The runs below search 11 crystals of two elements for one with a volume per atom of 27.6 Å³, within 0.7 Å³. Candidates are taken in turn, and each is calculated with PBEsol in the unnamed code.

The known mean atomic masses of the candidates are given in the table that follows.

```
candidate	mean atomic mass (u)
Ag2O (Pn-3m)	77.2
In2Bi (P6_3/mmc)	146.2
TiSi (zinc blende)	38.0
MnGe (P2_13)	63.8
Si3N4 (Fd-3m)	20.0
Co2Si (P4/nmm)	48.7
HgF2 (fluorite)	79.5
RbH (rock salt)	43.2
Be3N2 (R3m)	11.0
BeAu (P2_13)	103.0
TaSe2 (rutile)	113.0
```

For crystals of two elements, earlier results show that the mean atomic mass and the volume per atom mostly rise together, with a higher mean atomic mass usually meaning a larger volume per atom. This pattern guided which candidates were tried.

1. For HgF2, the first crystal tried, the result is 14.2 Å³.
2. The result is too low. A crystal with a higher mean atomic mass is chosen next, namely In2Bi, with 146.2 u, and the calculation gives 27.8 Å³.

That result matches the target of 27.6 Å³, so this crystal is the one that was sought.